To find where the shear modulus of NbAs2 (C2/m) equals 104.7 GPa within 0.7 GPa, we vary the share of As replaced by P and calculate each setting with PBEsol in VASP. We compute this quantity only at 0, 25, 50, 75 and 100 %.

At 0 %, the calculation yields 96.9 GPa.

Because the first run sits at an extreme setting and its value falls short of the target, every remaining candidate lies on one side. The next run uses 50 % and yields 104.2 GPa. With this value inside the tolerance around the target of 104.7 GPa, the search concludes.